## Which biaxial strain in the (001) plane brings SnO2 (rutile) to the wanted density?

This report tracks a search: we vary the biaxial strain in the (001) plane for SnO2 (rutile) until its density reaches 7.00 g/cm³ within 0.01 g/cm³, calculating with r2SCAN in VASP. At present the workflow accepts just the settings -3, -2, -1 and 0 %.

Our first run uses 0 % and returns 6.90 g/cm³. The current value is too low, and stretching a crystal usually lowers its density. The next run therefore uses -1 % and returns 6.99 g/cm³. That meets the tolerance, and the search for 7.00 g/cm³ ends here.